### Which of the crystals that contain indium has the wanted transverse speed of sound

We searched 16 crystals that contain indium for one with a transverse speed of sound of 3.43 km/s, within 0.06 km/s, computing the transverse speed of sound of each candidate in turn with SevenNet-l3i5+D3(BJ) in SevenNet. We already had the mean atomic mass of each candidate, listed here.

```json
[
  {"candidate": "Sc2AlInO6", "structure": "P-6m2", "mean atomic mass (u)": 32.8},
  {"candidate": "ScGaIn4N6", "structure": "P3", "mean atomic mass (u)": 54.8},
  {"candidate": "YSc2In2N5", "structure": "C2/m", "mean atomic mass (u)": 47.8},
  {"candidate": "AlGa2InSb4", "structure": "Cm", "mean atomic mass (u)": 96.0},
  {"candidate": "YSc5In2N8", "structure": "R3m", "mean atomic mass (u)": 41.0},
  {"candidate": "GaInCu2O4", "structure": "P-3m1", "mean atomic mass (u)": 47.0},
  {"candidate": "ScIn3O6", "structure": "R32", "mean atomic mass (u)": 48.5},
  {"candidate": "Zn2AlIn3O8", "structure": "R-3m", "mean atomic mass (u)": 45.0},
  {"candidate": "HfIn2SiO7", "structure": "Cm", "mean atomic mass (u)": 49.8},
  {"candidate": "AlInO3", "structure": "R3c", "mean atomic mass (u)": 38.0},
  {"candidate": "Y2Al3GaIn2O12", "structure": "R3", "mean atomic mass (u)": 37.5},
  {"candidate": "AlGaIn2O6", "structure": "Cm", "mean atomic mass (u)": 42.2},
  {"candidate": "ScInO3", "structure": "R-3", "mean atomic mass (u)": 41.6},
  {"candidate": "ScGa2InO6", "structure": "P-3m1", "mean atomic mass (u)": 39.5},
  {"candidate": "ScInO3", "structure": "R3c", "mean atomic mass (u)": 41.6},
  {"candidate": "NbInSiGeO8", "structure": "I-4m2", "mean atomic mass (u)": 36.4}
]
```

The choice is guided by earlier results for crystals that contain indium, in which a higher mean atomic mass mostly came with a lower transverse speed of sound.

The first candidate is AlInO3, whose transverse speed of sound comes out as 3.99 km/s. The value is above the target, and the next candidate therefore has a higher mean atomic mass. For HfIn2SiO7, with 49.8 u, the result is 2.56 km/s. Joining the last two results by a straight line suggests a mean atomic mass of roughly 42.6 u. The closest remaining candidate is AlGaIn2O6, at 42.2 u, which yields 2.91 km/s. Since the result is too low, we chose ScGa2InO6, whose mean atomic mass is lower at 39.5 u, and obtained 3.63 km/s. Too high, so a higher mean atomic mass was needed next. ScInO3 (R3c), with a mean atomic mass of 41.6 u, yields 3.43 km/s. The result falls within the tolerance, so this is the crystal the search was looking for.